For MgZnO2 (R3m), the thickness of a film with (11-20) faces that brings the minimum direct gap to 3.873 eV within 0.010 eV was sought through calculations with HSE06@PBE in GPAW. The geometries were taken from an earlier relaxation with PBEsol. Only the values 4.9, 6.5, 8.1 and 9.7 Å can be sampled in the calculations.

The calculation at 9.7 Å, the first of the series, gave 3.712 eV.

With the first run placed at the end of the range and its value found to be too low, the settings on one side were excluded. The calculation at 6.5 Å followed and gave 3.866 eV. As this falls within the tolerance, no further settings were examined.